To find the strain along [110] under uniaxial stress that gives B2AsN (P-4m2) a transverse strain of -0.3 % within 0.1 %, I ran a series of PBEsol calculations with VASP. Only a fixed set of settings could be run, namely -3, -1.5, +1.5 and +3 %.

A first run at -3 % resulted in 0.7 %.

It is known that a crystal that is stretched in one direction usually shrinks across it. Because the current value was too high, this pointed to +1.5 % as the next setting, and the run there gave -0.3 %.

Since this value lies within the tolerance, no further runs were needed, and the search took two runs in total.